From 8 crystals of space group P2/c, a crystal with a bulk modulus of 176 GPa, within 2 GPa, was sought. Each candidate was calculated individually with PBEsol in the unnamed code.

For each candidate, the mean nearest-neighbour distance was already available from earlier calculations and is listed here.

```
candidate  mean nearest-neighbour distance (Å)
LaNbO4                                    1.99
AlGaCu2O4                                 1.87
NbTlO4                                    1.97
YNbO4                                     1.97
NbGaO4                                    1.92
ScNbO4                                    1.94
TaGaO4                                    1.93
CaCuAuSn2                                 2.72
```

The choice was guided by earlier results for crystals of space group P2/c, in which a larger mean nearest-neighbour distance mostly went with a lower bulk modulus.

The first candidate was LaNbO4, for which the bulk modulus came out as 146 GPa.

The value was below the target. A crystal with a smaller mean nearest-neighbour distance, AlGaCu2O4 at 1.87 Å, was calculated next and yielded 174 GPa.

This value agreed with the target of 176 GPa within the tolerance, and the crystal was taken as the one sought.